Matching a required formation energy within crystals that contain tungsten

Which of 17 crystals that contain tungsten has a formation energy of 0.28 eV/atom, to within 0.03 eV/atom? Each candidate is calculated in turn with PBE+D3(BJ) in the unnamed plane-wave code. Each candidate's volume per atom is already known from earlier work and is given in the table below.

\begin{tabular}{lr}
\hline
candidate & volume per atom (Å³) \\
\hline
W3MoTe7Se (Pm) & 24.13 \\
TiVW2Te3S5 (Cm) & 19.66 \\
Nb3W5Se8S8 (P1) & 19.14 \\
NbWTe2S2 (P3m1) & 21.21 \\
W2Mo2TeSe6S (P3m1) & 19.99 \\
Re2W3Se5S5 (Cm) & 18.77 \\
WSe3 (P6/mmm) & 31.97 \\
WMoTe2Se2 (P3m1) & 21.95 \\
PtW2Se2S4 (Cm) & 19.26 \\
WMoSe4 (C2/m) & 19.80 \\
HfW2Se2S4 (Cm) & 19.38 \\
WMoS4 (C2/m) & 17.38 \\
NbW3Te3S5 (Cm) & 20.32 \\
WSnS4 (P2/m) & 20.50 \\
Ta3WSeS7 (P3m1) & 18.49 \\
VWS4 (P-3m1) & 16.95 \\
WTeS (P6\_3mc) & 20.41 \\
\hline
\end{tabular}

The choice is guided by earlier results for crystals that contain tungsten: in these, the formation energy is mostly higher where the volume per atom is larger.

First, NbWTe2S2 is calculated: -0.62 eV/atom.

This is too low, so a crystal with a larger volume per atom is tried next: WSe3, whose volume per atom is 31.97 Å³. It gives 0.26 eV/atom.

This is the crystal being sought, so the search ends here.